Which of 12 crystals with the antifluorite structure has a density of 8.4 g/cm³, within 0.3 g/cm³? Calculations in VASP 6.6.1 with PBE answer this, one candidate after another.

The following table gives one known value per candidate, the mean atomic mass.

```
candidate  mean atomic mass (u)
Ni2Ru                      72.8
Zn2N                       48.3
Mg2H                       16.5
Nb2As                      86.9
Co2S                       50.0
Be2Te                      48.5
Rb2In                      95.3
Tl2Pb                     205.3
Li2F                       11.0
Pb2P                      148.5
Al2H                       18.3
Pt2Ir                     194.1
```

We use a rule from earlier results for crystals with the antifluorite structure. In these crystals, the density mostly rises with the mean atomic mass. So a higher mean atomic mass points to a higher density.

The first crystal tried is Zn2N. The result is 6.3 g/cm³. The value is too low. We therefore choose a crystal with a higher mean atomic mass. That crystal is Nb2As, with 86.9 u. It gives 7.6 g/cm³. A linear estimate suggests a mean atomic mass of about 110.7 u. No remaining candidate is closer to this than Rb2In, at 95.3 u. The calculation gives 2.5 g/cm³. The result for Rb2In is further from the target than before. This runs against the rule of thumb. Other factors besides the mean atomic mass play a part. The search continues. Since the result is too low, the next candidate has a higher mean atomic mass. It is Pt2Ir, whose mean atomic mass is 194.1 u. The calculation gives 17.6 g/cm³. By a straight line through the last two results, the target lies near a mean atomic mass of 133.9 u. We take Pb2P, whose mean atomic mass of 148.5 u is closest among those left. It gives 8.2 g/cm³. This is within the tolerance of the target. This crystal is the one we were looking for.